# Finding a target surface energy among films with (001) faces that contain carbon

The task is to find which of 12 films with (001) faces that contain carbon has a surface energy of 3.63 J/m², within 0.10 J/m². We calculate the surface energy for one candidate at a time with PBE in VASP.

Earlier calculations give the mean nearest-neighbour distance for each of the candidates, as listed below.

```
candidate      crystal structure    film  mean nearest-neighbour distance (Å)
TiTa2C3(001)                Immm   9.4 Å                                2.163
TaC(001)               rock salt  11.2 Å                                2.187
Hf2TaC3(001)              I4/mmm   6.9 Å                                2.232
PbCO3(001)                  Pnma   8.6 Å                                1.545
TaNb2C3(001)              I4/mmm   6.7 Å                                2.169
VC(001)                rock salt   6.3 Å                                2.014
ZrC(001)               rock salt   9.4 Å                                2.303
Zr2HfCN2(001)               Immm  19.6 Å                                2.253
HfC(001)               rock salt  20.9 Å                                2.288
ZrTa2C3(001)                Immm   4.8 Å                                2.218
Li2CO3(001)                 C2/c   8.7 Å                                1.495
MgC2(001)                 I4/mmm   5.6 Å                                1.576
```

For films with (001) faces that contain carbon, earlier results suggest that the mean nearest-neighbour distance and the surface energy rise together: a larger mean nearest-neighbour distance mostly means a higher surface energy. The choice of candidate follows this rule.

For ZrTa2C3(001), the first crystal we try, the result is 3.82 J/m².

Too high. We pick TiTa2C3(001), whose mean nearest-neighbour distance is smaller at 2.163 Å, and obtain 3.63 J/m².

This is the crystal we were looking for, so the search stops here.